Target: a density of 2.15 g/cm³ for NaCl (rock salt), within 0.01 g/cm³, to be reached by adjusting the biaxial strain in the (001) plane. Runs use PBE in VASP 6.6.1. Possible settings: -2.4, -1.2, 0, +1.2 and +2.4 % only.

Run one is at +2.4 % and gives 2.04 g/cm³. Next run: 0 %, chosen because the value is too low and stretching a crystal usually lowers its density. It gives 2.11 g/cm³. Following a straight line through the last two runs, about -1.4 % should hit the target. At -1.2 %, the nearest setting available, the result is 2.15 g/cm³. Target reached within the tolerance after three runs, so no further runs are needed.